## Progress on adjusting biaxial strain in the (100) plane to bring the in-plane stress of Zr2Hf3N5 (Immm) to a target value

We want to find the biaxial strain in the (100) plane at which the in-plane stress of Zr2Hf3N5 (Immm) comes to 10.4 GPa, to within 1.0 GPa, using r2SCAN calculations in VASP 6.6.1. Only the settings -2, -1, +1 and +2 % are available for runs.

A first run at −2 % yields −11.8 GPa. Our current value was too low. Physics helps here: more stretching needs more tensile stress. That fixes the side of the next setting, +1 %, and the run there gave 5.2 GPa. A straight line through the last two runs reaches the target at about +1.9 %. The nearest setting available is +2 %, and it gives 10.2 GPa. The value is within the tolerance, and we stopped the search at this point, after three runs in total.